This entry documents a search for the strain along [001] under uniaxial stress at which ZrTa2 (I4/mmm) attains a maximum zone-centre phonon frequency without LO shift of 162 cm⁻¹ (tolerance 1 cm⁻¹), using PBEsol in VASP. Results exist for the settings -3, -1.5, 0, +1.5 and +3 % only. Intermediate settings were not computed.

The search begins at -3 %, where the result is 187 cm⁻¹. A value that is too high at the outermost setting leaves only one direction open. This was the outcome of the first run, and the search continued with 0 %, which gave 175 cm⁻¹. From the last two points, a linear estimate puts the target at roughly +3.2 %. The nearest setting is +3 %, where the result is 163 cm⁻¹. The search therefore ends, having required three runs in total.